**Screening crystals of space group R3m that contain oxygen for a target minimum direct gap**

A search was undertaken among 8 crystals of space group R3m that contain oxygen for a minimum direct gap of 3.61 eV, within 0.20 eV. Candidates are treated individually, with G0W0@PBE in VASP. The structures used here were relaxed beforehand with PBE. For all candidates the mean atomic mass is available in advance. The values are as follows.

```
candidate   mean atomic mass (u)
MgScGaO4                      29
ScAlO3                        24
Al2O3                         20
Cu3AgSO                       58
ZrAlIn2BO6                    41
BaTiO3                        47
ZrHfPb2O6                     78
ZrAlAg2BO6                    40
```

For crystals of space group R3m that contain oxygen, a higher mean atomic mass has mostly been accompanied by a smaller minimum direct gap in earlier results. This relation is used to direct the search. The first candidate is MgScGaO4, whose minimum direct gap comes out as 4.84 eV. Because the result is too high, a candidate with a higher mean atomic mass followed, namely ZrAlIn2BO6 with 41 u. The calculated value is 3.51 eV. This crystal meets the requirement, and the search is accordingly closed.